For ZnSnO3 (R32), we look for the biaxial strain in the (0001) plane that gives an in-plane stress of 4.05 GPa within 0.60 GPa. Each run is a calculation with rigid-ion Morse in LAMMPS 22 Jul 2025. Calculations can be carried out only at the following settings: -2, -1, +1 and +2 %.

The first run, at -2 %, gives -6.76 GPa. The value obtained so far is too low. Since more stretching needs more tensile stress, the next run uses +1 %, which gives 3.04 GPa. The last step went in the right direction but not far enough, so the next run is made further on, at +2 %. It gives 5.86 GPa. The search ends without a setting that meets the tolerance. Between the neighbouring settings +1 % and +2 % the result passes the target of 4.05 GPa, yet both results lie outside the tolerance. The best available is +1 %, which gives 3.04 GPa, and a straight-line estimate puts the target at about +1.4 %.

The runs described in this section are listed below in chronological order.

| strain (%) | in-plane stress (GPa) |
|---|---|
| -2 | -6.76 |
| 1 | 3.04 |
| 2 | 5.86 |